# Adjusting pressure to reach a target maximum zone-centre phonon frequency without LO shift in Zn2TeSe (P3m1)

For Zn2TeSe (P3m1), we look for the pressure that gives a maximum zone-centre phonon frequency without LO shift of 226 cm⁻¹ within 2 cm⁻¹. The maximum zone-centre phonon frequency without LO shift is calculated with PBEsol, using GPAW. Only the following settings can be used in a run: 0, 2, 4, 6 and 8 GPa.

Starting at 0 GPa, the calculation gives 214 cm⁻¹. The result of the first run, made at the edge of the range of settings, was below the target. This leaves settings on one side only. Of these, 4 GPa is run next, with the result 237 cm⁻¹. The linear estimate from the last two runs is about 2.1 GPa. At 2 GPa, the nearest available setting, the result is 226 cm⁻¹. The value is close enough to the target of 226 cm⁻¹, so no further run is needed.